Screening films with (11-20) faces that contain sulfur for a given electron affinity

Among 11 films with (11-20) faces that contain sulfur, I looked for one with an electron affinity of 4.404 eV (within 0.080 eV), calculating candidates one by one with rSCAN in VASP. These values refer to structures relaxed beforehand with PBEsol.

For each candidate, the band gap from earlier calculations is as follows.

| candidate | crystal structure | film | band gap (eV) |
|---|---|---|---|
| CdHgTeS(11-20) | – | 8 Å, Te at the surface | 1.8 |
| CdHgSeS(11-20) | – | 8 Å, Se at the surface | 1.7 |
| Zn2TeS(11-20) | P3m1 | 8.1 Å | 2.5 |
| ZnHgSeS(11-20) | P3m1 | 8.1 Å | 1.7 |
| CsLuS2(11-20) | P6_3/mmc | 9.9 Å | 2.5 |
| TlBiS2(11-20) | R-3m | 4.1 Å | 2.2 |
| HgS(11-20) | wurtzite | 8.3 Å | 1.2 |
| In2CS(11-20) | P3m1 | 3.8 Å | 1.3 |
| CdHgS2(11-20) | – | 8 Å, S at the surface | 1.7 |
| MgPbSeS(11-20) | R3m | 8.0 Å | 2.1 |
| CaPbS2(11-20) | R-3m | 8.1 Å | 2.1 |

Among films with (11-20) faces that contain sulfur, a larger band gap has generally gone together with a smaller electron affinity in earlier results. The selection here is guided accordingly.

For the first candidate, HgS(11-20), the electron affinity comes out as 4.754 eV. That is too high, so the next candidate should have a larger band gap: CdHgSeS(11-20), at 1.7 eV. It gave 4.394 eV. With this result, the crystal sought has been found, after two runs.